## Finding the right strain along [11-20] under uniaxial stress for a chosen uniaxial stress in BaSi2 (CdI2 type)

The goal is a uniaxial stress of 0.30 GPa for BaSi2 (CdI2 type), give or take 0.06 GPa. The question is what strain along [11-20] under uniaxial stress gets there. We use SevenNet-l3i5 calculations in SevenNet 0.13.0 to find out. Runs were possible at a fixed set of settings only. These were -1.6, -0.8, +0.8 and +1.6 %.

The search begins at -1.6 %, with a result of -0.68 GPa. The search tries +0.8 % next and gets 0.30 GPa. The reason for this choice is simple. The value was too low, and more stretching needs more tensile stress. That is within the tolerance, and the search ends.